### A search over the biaxial strain in the (100) plane for a target density in WGe2 (I4/mmm)

For WGe2 (I4/mmm), the task is to find the biaxial strain in the (100) plane at which the density comes to 12.115 g/cm³, give or take 0.010 g/cm³. The runs were done with PBEsol in VASP 6.6.1. One thing to be aware of is that the setting cannot be varied freely. Runs are possible at -0.5, 0, +0.5 and +1 % and at no other values.

At 0 %, the starting point, the result is 12.200 g/cm³.

The current result is too high, and stretching a crystal usually lowers its density. Putting those two together, the next setting to try was +0.5 %. It gave 12.119 g/cm³.

That is close enough to 12.115 g/cm³, so no further runs were needed.